We search 11 crystals that contain hydrogen for a band gap of 0.95 eV within 0.20 eV, computing one candidate at a time with SCAN in VASP. The structures come from an earlier relaxation with r2SCAN, not with the method used here.

For each candidate you already know the mean atomic mass, as listed here.

| candidate | mean atomic mass (u) |
|---|---|
| NaHSeO4 (P2_1/c) | 23.9 |
| ScH3C3O6 (R3m) | 13.8 |
| SnAs2H5CI3 (Amm2) | 55.5 |
| NaHSO4 (P2_1/c) | 17.2 |
| SnH5CI3N2 (Amm2) | 45.4 |
| KBe2BH2O3 (R32) | 13.1 |
| NaCuH2S2 (Pm) | 25.4 |
| HfH2 (I4/mmm) | 60.2 |
| Cs3HF2 (Immm) | 73.0 |
| SrGaSiH (P3m1) | 46.6 |
| CaH2 (Pnma) | 14.0 |

We pick candidates with a simple rule that holds for crystals that contain hydrogen: a higher mean atomic mass usually comes with a smaller band gap.

First you compute SrGaSiH and get 0.66 eV. Too low, so you choose SnH5CI3N2, whose mean atomic mass is lower at 45.4 u. The calculation gives 0.94 eV. That matches the target of 0.95 eV, and the search ends after two runs.